### A target Debye temperature among crystals of three elements

The aim is a Debye temperature of 527.75 K, within 20.00 K, among 12 crystals of three elements. Each candidate gets its own PBEsol calculation in Quantum ESPRESSO. Known mean nearest-neighbour distances of the candidates, taken from earlier calculations:

```json
[
  {"candidate": "Al4RhIr3 (Im-3m)", "mean nearest-neighbour distance (Å)": 2.586},
  {"candidate": "CaPbF4 (R-3m)", "mean nearest-neighbour distance (Å)": 2.384},
  {"candidate": "NaNbS2 (P6_3/mmc)", "mean nearest-neighbour distance (Å)": 2.562},
  {"candidate": "La4P3Se (Pm-3m)", "mean nearest-neighbour distance (Å)": 2.992},
  {"candidate": "RuOsSi2 (P4/mmm)", "mean nearest-neighbour distance (Å)": 2.531},
  {"candidate": "ZnCdSe2 (P3m1)", "mean nearest-neighbour distance (Å)": 2.492},
  {"candidate": "Al4PN3 (P-43m)", "mean nearest-neighbour distance (Å)": 1.992},
  {"candidate": "Al5As4P (R3m)", "mean nearest-neighbour distance (Å)": 2.429},
  {"candidate": "Co3PdSi4 (R3)", "mean nearest-neighbour distance (Å)": 2.330},
  {"candidate": "ZnAl2O4 (spinel)", "mean nearest-neighbour distance (Å)": 1.923},
  {"candidate": "Y2GaN3 (I4/mmm)", "mean nearest-neighbour distance (Å)": 2.183},
  {"candidate": "HfVB2 (P4/mmm)", "mean nearest-neighbour distance (Å)": 2.261}
]
```

For crystals of three elements, past results show a larger mean nearest-neighbour distance usually together with a lower Debye temperature. Candidates are picked accordingly.

Starting with CaPbF4, the result is 295.75 K. Since this falls short, a candidate with a smaller mean nearest-neighbour distance is chosen: Al4PN3 (1.992 Å), which returns 748.84 K. A linear estimate from the last two results places the target near a mean nearest-neighbour distance of 2.183 Å. The closest remaining candidate is Y2GaN3 (2.183 Å), which gives 584.51 K. The two most recent results, joined by a straight line, point to a mean nearest-neighbour distance of roughly 2.249 Å. HfVB2, with 2.261 Å, is the nearest remaining candidate, and its calculation gave 528.65 K. Found it. This crystal meets the tolerance after four runs.